Task: determine the share of N replaced by P for which the lattice parameter b of TaW2CN2 (Cm) equals 2.948 Å to within 0.004 Å, using PBE calculations in Quantum ESPRESSO. Calculations can only be run at the following settings: 0, 8.33, 16.67 and 25 %.

The first run, at 25 %, gives 3.003 Å. The first run, at the outermost setting, gave a value that is too high. With that, the search can only move in one direction. Next comes 16.67 %, with a result of 2.972 Å.

Linearly, the target would lie at about 10.2 %. The closest setting available is 8.33 %. It gives 2.947 Å. This meets the target: at 8.33 % the value is 2.947 Å, against 2.948 Å, after three runs.